This part of the data set records a search for the pressure that brings the mean nearest-neighbour distance of MoP (WC type) to 2.4153 Å, to within 0.0020 Å, using calculations with LDA in CP2K. Calculations in this data set can be run only at 0, 4, 8 and 16 GPa, and no intermediate settings are available.

The first run, at 0 GPa, gives 2.4285 Å. The value so far was too high, and since pressure usually brings the atoms closer together, the search moved to 8 GPa, which gave 2.4051 Å.

From a straight line through the previous two points, the target should lie at about 4.5 GPa. The run at 4 GPa, the closest setting available, returns 2.4164 Å. With this the search was complete, since the result is within the tolerance.